### The work function across films that contain aluminium: a search for one value

Which of 15 films that contain aluminium has a work function of 4.7 eV, within 0.1 eV? We calculate the work function with PBE in VASP, one candidate at a time.

Earlier calculations give the mean nearest-neighbour distance of each candidate:

| candidate | crystal structure | film | mean nearest-neighbour distance (Å) |
|---|---|---|---|
| TiAl(11-20) | WC type | 10.1 Å | 2.7511 |
| AlGa4P5(100) | I-4 | 4.4 Å | 2.3493 |
| MgAl(11-20) | R-3m | 9.1 Å | 2.8873 |
| AlNi4Si3(001) | – | 11 Å, Al at the surface | 2.2838 |
| Al2NiAg(11-20) | R3m | 7.1 Å | 2.5276 |
| Al2Cu(100) | C2/m | 6.7 Å | 2.6480 |
| Al2WMoSi2(100) | – | 8 Å, Al at the surface | 2.6047 |
| AlCo2Ni(100) | I4/mmm | 5.3 Å | 2.4699 |
| Al2NiPt(100) | Pmn2_1 | 6.2 Å | 2.4719 |
| GaAlN2(11-20) | R-3m | 7.4 Å | 1.9938 |
| AlNiCu2(11-20) | P3m1 | 5.3 Å | 2.4237 |
| Ba2AlSb(010) | Amm2 | 7.9 Å | 3.1701 |
| AlPt(001) | – | 10 Å, Al at the surface | 2.5589 |
| Al2InBi2As(010) | Cm | 6.7 Å | 2.6229 |
| AlGa2N3(10-10) | P-3m1 | 5.2 Å | 1.8900 |

Earlier results on films that contain aluminium point to a trend: where the mean nearest-neighbour distance is larger, the work function is mostly smaller. This trend guides the choice.

The first candidate is Al2Cu(100). It gives 4.2 eV.

The result falls short, so we pick AlGa4P5(100), whose mean nearest-neighbour distance is smaller at 2.3493 Å. We obtain 4.3 eV.

Since the value lies below the target, we move to a smaller mean nearest-neighbour distance and take AlNi4Si3(001), at 2.2838 Å. It yields 4.0 eV.

Contrary to the rule of thumb, AlNi4Si3(001) takes us further from the target. Clearly, the mean nearest-neighbour distance is not all that counts. We need a higher value, so we choose AlGa2N3(10-10), with a smaller mean nearest-neighbour distance of 1.8900 Å. Its result is 5.2 eV.

Joining the last two results with a straight line, we expect the target near a mean nearest-neighbour distance of 2.0541 Å. The nearest candidate left is GaAlN2(11-20), with 1.9938 Å. It yields 4.6 eV.

With this crystal the search is complete after five runs, since it is the one we are looking for.